The question is which share of Ga replaced by Al brings the volume per atom of Ga3InSb2As2 (Pm) to 26.449 Å³, within 0.008 Å³. It is answered with LDA in CP2K. The data set covers 0, 33.3, 66.7 and 100 % and no other settings.

At 0 %, the first run gives 26.284 Å³. The first run used a setting at one end of the range. Its result was too low. Only settings on one side are left. The next run uses 33.3 % and gives 26.338 Å³. Moving further in the same direction, we run at 66.7 %. This gives 26.400 Å³. Drawing a straight line through the last two results puts the target near 93 %. The closest setting we can use is 100 %. The result is 26.444 Å³. That is within the tolerance. In total the search took four runs.